Target for this search: an ionisation energy of 4.42 eV for Ge (diamond), within 0.03 eV, set by choosing the thickness of a hydrogen-capped film with (110) faces. The runs are done with PBE in CP2K. We can run the calculations at 4, 6, 8 and 10.1 Å, and at no other settings.

The search begins at 4 Å, which gives 4.99 eV.

Starting from an end setting gave a result that is too high. The search therefore proceeds in the one direction left open, to 6 Å, where the result is 4.66 eV.

That step went the right way but not far enough, so the next run is at 10.1 Å. It gives 4.43 eV.

With 4.43 eV at 10.1 Å, the target of 4.42 eV is met after three runs.